The task: find, among 9 crystals of space group P-42m, a crystal whose mean nearest-neighbour distance equals 1.765 Å to within 0.030 Å. vdW-DF-cx calculations in SIESTA handle one candidate at a time. Each candidate comes with a known mean atomic mass, listed below.

```
candidate    mean atomic mass (u)
Al2GaInN4                   36.82
LiTaCu2S4                   55.40
LiTaCu2Te4                 103.17
Mg3Sb2As2P2                 58.69
B4AsPN2                     22.14
In4AsPN2                    74.15
LiTaCu2Se4                  78.86
Ga4AsPN2                    51.60
Al4AsPN2                    30.23
```

Among crystals of space group P-42m, a higher mean atomic mass mostly goes with a larger mean nearest-neighbour distance, according to earlier results. This guides our choice of candidates.

We start with LiTaCu2Te4, which gives 2.631 Å. We need a lower mean atomic mass and take Al2GaInN4, with 36.82 u. It returns 1.955 Å. Since the value is too high, we choose B4AsPN2, with a lower mean atomic mass of 22.14 u, and obtain 1.763 Å. That matches the target 1.765 Å within the tolerance, and the search stops at this crystal after three runs.